For BaAlGeH (P3m1), the task is to find the pressure at which the bulk modulus equals 80.27 GPa to within 1.00 GPa. The runs below are PBEsol calculations done in Quantum ESPRESSO. The set of allowed settings is limited to 0, 2, 4 and 8 GPa.

We start at 0 GPa. This gives 51.04 GPa. The first run used a setting at one end of the range, and its value came out too low. Only settings on one side remain, so the next run uses 2 GPa. It gives 58.97 GPa. A linear estimate from the last two runs puts the target near 7.4 GPa. The nearest setting we can use is 8 GPa. It gives 80.89 GPa. That meets the target: at 8 GPa, the value is 80.89 GPa.